The task is to find which of 10 films that contain tellurium has an ionisation energy of 5.60 eV, to within 0.03 eV. We work through the candidates one by one. The calculations use HSE06@PBE in GPAW. Before these calculations, the structures had been relaxed with a different method, PBE. For each candidate, the band gap is already known from earlier calculations. The table shows these values.

```json
[
  {"candidate": "As2Te3(100)", "crystal structure": "C2/m", "film": "20.9 Å", "band gap (eV)": 0.86},
  {"candidate": "Cd2TeSe(11-20)", "crystal structure": "R3m", "film": "4.5 Å", "band gap (eV)": 2.61},
  {"candidate": "ZnCd2Te3(11-20)", "crystal structure": "P3m1", "film": "6.9 Å", "band gap (eV)": 2.20},
  {"candidate": "PbTe(110)", "crystal structure": "rock salt", "film": "9.3 Å", "band gap (eV)": 1.41},
  {"candidate": "CdTe(110)", "crystal structure": "–", "film": "9 Å, Te at the surface", "band gap (eV)": 2.01},
  {"candidate": "ZnCdHgTe3(010)", "crystal structure": "Cm", "film": "6.9 Å", "band gap (eV)": 1.90},
  {"candidate": "Pb3TeSeS(11-20)", "crystal structure": "P3m1", "film": "8.9 Å", "band gap (eV)": 1.73},
  {"candidate": "GeSnTeS(010)", "crystal structure": "Cm", "film": "4.2 Å", "band gap (eV)": 1.70},
  {"candidate": "Bi2Sb2Te3Se3(010)", "crystal structure": "Cm", "film": "4.2 Å", "band gap (eV)": 2.38},
  {"candidate": "Pb2TeS(110)", "crystal structure": "P4/mmm", "film": "6.3 Å", "band gap (eV)": 1.31}
]
```

Among films that contain tellurium, a larger band gap mostly goes with a higher ionisation energy. This is known from earlier results. It guided my choice.

First we calculate Pb2TeS(110). It gives 4.74 eV.

This is too low. So we pick a crystal with a larger band gap: Bi2Sb2Te3Se3(010), with 2.38 eV. It gives 5.63 eV.

The value is close enough to 5.60 eV. This crystal is the answer.